Calculations in GPAW with HSE06@PBE give the minimum direct gap of one candidate at a time. The search covers 11 crystals of four elements. The target is 2.409 eV, within 0.200 eV. Structure relaxation was done separately, with PBE. Each candidate comes with a known mean atomic mass:

| candidate | mean atomic mass (u) |
|---|---|
| MgZn5Sn2Te8 (P3m1) | 100.59 |
| K2TaNbO6 (Fm-3m) | 44.80 |
| LiGeBO4 (I-4) | 22.05 |
| Zn6Te2SeS3 (P3m1) | 68.55 |
| Al2Ga2InSb5 (Imm2) | 91.70 |
| Si2GeCO8 (C2) | 22.40 |
| BaSrZr2O6 (Amm2) | 50.34 |
| YGaPbO4 (I4mm) | 61.40 |
| BaPbAsI (Pmm2) | 136.59 |
| Zn4AlInO7 (P6_3/mmc) | 39.64 |
| Si2GeSnO8 (Immm) | 31.29 |

Earlier results for crystals of four elements show a trend. Those with a higher mean atomic mass mostly have a smaller minimum direct gap. This guides the choice.

1. We start with Si2GeSnO8. The result is 4.044 eV.
2. Too high. We move to a higher mean atomic mass and pick YGaPbO4 (61.40 u). The result is 2.442 eV.

The result matches 2.409 eV within the tolerance. The search among the crystals stops here.